At what strain along [100] under uniaxial stress does the density of MnFeCo (I4mm) come to 8.629 g/cm³, within 0.005 g/cm³? This is answered by calculations with PBEsol, carried out in VASP. Calculations exist at -2, -1, 0, +1 and +2 %. Settings in between were not run.

The first run, at 0 %, gives 8.607 g/cm³. Because stretching a crystal usually lowers its density, a value that is too low tells us which side to search next. The next setting is -1 %, with a result of 8.630 g/cm³. This meets the target of 8.629 g/cm³ within the tolerance. The search took two runs in total.